**Finding the share of Si replaced by Ge at which SiO2 (P6_3/mmc) has a given lattice parameter c**

Exercise: at which share of Si replaced by Ge does the lattice parameter c of SiO2 (P6_3/mmc) reach 8.60 Å, within 0.03 Å? We answer this with calculations using MACE-MPA-0+D3(BJ) in MACE. The runs can be done at 0, 25, 50, 75 and 100 %. No other settings are possible.

The first setting is 75 %. The value there is 9.07 Å. The value is above the target. We do not yet know the direction. A second run at 25 % gives 8.76 Å. The direction was right. The step was too small. A run at 0 % gives 8.59 Å. This value is close enough to the target of 8.60 Å. The search stops here.